Calculations with PBEsol, performed in VASP, are used to locate the pressure at which Sr2ZnN2 (I4/mmm) has a lattice parameter c of 12.533 Å, within 0.030 Å. Calculations are available only at the following settings: 0, 5, 10 and 20 GPa.

The search begins at 0 GPa, where the result is 12.713 Å.

It is well established that pressure usually shortens the lattice parameters. As the current result was too high, the setting 10 GPa was the sensible next choice, and it returned 12.350 Å.

On a linear estimate from the last two runs, the target lies near 5.0 GPa. The nearest setting on offer is 5 GPa, with a result of 12.521 Å.

This meets the target within the tolerance, and three runs were needed in all.

Taken together, the runs described above are set out in the table that follows, in chronological order.

```
pressure (GPa),c (Å)
0,12.713
10,12.350
5,12.521
```